We seek the pressure at which MnPt3 (Cu3Au type) has a lattice parameter a of 3.9157 Å, to within 0.0020 Å. The lattice parameter a is calculated with PBE using the unnamed code. Consider only 0, 1.5, 3 and 6 GPa, since runs at any other setting are not possible here.

The first run, at 0 GPa, gives 3.9279 Å. The value so far is too high. Since pressure usually shortens the lattice parameters, the next setting is 1.5 GPa. It gives 3.9189 Å. The last step went the right way but not far enough. The next run is at 3 GPa, further on, and gives 3.9102 Å. The search ends without a setting that meets the target 3.9157 Å. The results for the neighbouring settings 1.5 GPa and 3 GPa bracket it, yet both lie outside the tolerance. Setting 1.5 GPa comes closest, with 3.9189 Å. By linear interpolation, the target would be reached at about 2.1 GPa.

The following table lists each run in turn, from first to last.

```
pressure (GPa)   a (Å)
0               3.9279
1.5             3.9189
3               3.9102
```